This entry searches for the biaxial strain in the (001) plane at which the density of VWN2 (Pmn2_1) is 9.469 g/cm³, allowing 0.020 g/cm³. PBEsol calculations in VASP supply the values. The calculations can be set up at 0, +1.5, +3 and +4.5 %, and at no other settings.

First run: at +1.5 %, the value is 9.658 g/cm³.

The value so far is too high. Since stretching a crystal usually lowers its density, the next run moves to +3 %, which gives 9.549 g/cm³.

From the last two runs, a linear estimate gives +4.1 %. The closest setting available is +4.5 %, and it gives 9.475 g/cm³.

That is close enough to the target of 9.469 g/cm³, and the search stops after three runs.

Below is the full list of these runs, in the order in which they were run.

| strain (%) | density (g/cm³) |
|---|---|
| 1.5 | 9.658 |
| 3 | 9.549 |
| 4.5 | 9.475 |